**Finding the biaxial strain in the (0001) plane that gives Ga3AlN4 (P3m1) the density we want**

This example shows how to search for the biaxial strain in the (0001) plane that brings the density of Ga3AlN4 (P3m1) to 5.213 g/cm³, within 0.010 g/cm³. Each run is a PBEsol calculation in the unnamed code. You cannot pick any setting you like, though. A run can be carried out at 0, +1, +2 and +3 % only.

At 0 %, the first run comes out at 5.440 g/cm³.

So far the value is too high. Since stretching a crystal usually lowers its density, the next setting to try is +1 %, which gives 5.360 g/cm³.

A linear estimate from the last two runs points to about +2.8 %. The nearest setting we can use is +3 %, and it gives 5.207 g/cm³.

That falls within the tolerance, and the search is complete.